## Finding a crystal with a given effective electron mass among crystals that contain zinc

The aim was to find, among 9 crystals that contain zinc, a crystal with an effective electron mass of 0.21 mₑ within 0.03 mₑ. Calculations used LDA in SIESTA, one candidate after another. The crystal structures had been relaxed beforehand with PBEsol.

The candidates and their minimum direct gap, taken from earlier calculations, are given below.

| candidate | structure | minimum direct gap (eV) |
|---|---|---|
| Zn2Pb3Se2S3 | R3m | 1.00 |
| ZnTl3Cl5 | I4/mcm | 3.06 |
| ZnSnP2 | I-42d | 0.86 |
| Zn3PbTe4 | P6_3mc | 1.13 |
| Zn3Pb3SeS5 | P3m1 | 1.17 |
| Zn2SiGeN4 | Pc | 2.99 |
| Zn2CdHgTe4 | P3m1 | 0.32 |
| HfZn2SnO6 | R3 | 2.76 |
| Zn4CdS5 | R3m | 1.63 |

Among crystals that contain zinc, a larger minimum direct gap mostly goes with a larger effective electron mass, according to earlier results. This trend guided the search. We began with Zn2CdHgTe4, which gives 0.04 mₑ. To raise the result, we chose Zn2Pb3Se2S3, whose minimum direct gap is larger (1.00 eV). This gives 0.61 mₑ. The value is too high. The next candidate, ZnSnP2, has a smaller minimum direct gap of 0.86 eV and gives 0.07 mₑ. The search ended without a match. From the results so far and the search rule, the wanted crystal should have a minimum direct gap between 0.86 eV and 1.00 eV. None of the untried candidates lies in this range. The closest result was that of ZnSnP2, with 0.07 mₑ.